Goal: find which of 12 crystals of space group Pm-3m has a mean nearest-neighbour distance of 3.250 Å, within 0.030 Å. Candidates are calculated one at a time with vdW-DF-cx in SIESTA 5.4.2. The mean atomic mass is available for all candidates:

| candidate | mean atomic mass (u) |
|---|---|
| Li4HI3 | 51.2 |
| Bi | 209.0 |
| Te | 127.6 |
| CaMg3F8 | 22.1 |
| S | 32.1 |
| Ca3TlN | 67.7 |
| Ca3BiN | 68.6 |
| Ba3PN | 91.4 |
| Li4H3I | 19.7 |
| Ba3PbO | 127.0 |
| Na3LiH4 | 10.0 |
| Ca3PbO | 68.7 |

Among crystals of space group Pm-3m, a higher mean atomic mass has mostly gone with a larger mean nearest-neighbour distance in earlier results, and the choice follows this.

We start with Te. Its mean nearest-neighbour distance comes out as 3.189 Å. Below target. The next candidate, Bi, has a higher mean atomic mass of 209.0 u and gives 3.236 Å. This crystal fits the target within tolerance, so the search stops here.